Using PET-OMAD-S in UPET, we will search for the pressure at which the longitudinal speed of sound of GaAs (zinc blende) comes to 4.913 km/s, allowing a deviation of 0.020 km/s. You cannot pick any value you like here. Runs are possible at 0, 2, 4 and 8 GPa, and at no other settings.

To begin, a run at 8 GPa yields 5.129 km/s. At this point the search has one direction open: the first run used an end setting and its value was too high. So 2 GPa is next, and it gives 4.774 km/s. Next, we draw a straight line through the last two points. It meets the target near 4.3 GPa, so we run at 4 GPa, the closest setting, and get 4.908 km/s. That is within the tolerance of the target, so the search is finished.

Here is a summary of all the runs, arranged in the order in which they were performed.

```
pressure (GPa)  longitudinal speed of sound (km/s)
8                                            5.129
2                                            4.774
4                                            4.908
```